### The pressure at which Ge2Sn4Te3Se3 (P2/m) attains a chosen volume per atom

For Ge2Sn4Te3Se3 (P2/m), we searched for the pressure that brings the volume per atom to 27.1 Å³, allowing a deviation of 0.2 Å³, using r2SCAN as implemented in VASP. Runs are available at 0, 2, 4 and 8 GPa and at no other settings.

Our first calculation was done at 4 GPa. It yields 26.2 Å³.
The value so far is too low. Since pressure lowers the volume per atom, the next run moved to 0 GPa, which gave 28.0 Å³.
The linear estimate based on the last two runs is about 2.0 GPa. Running at 2 GPa, the nearest setting on offer, gives 27.0 Å³.
This is close enough to 27.1 Å³ to satisfy the tolerance, and the search stops at this point.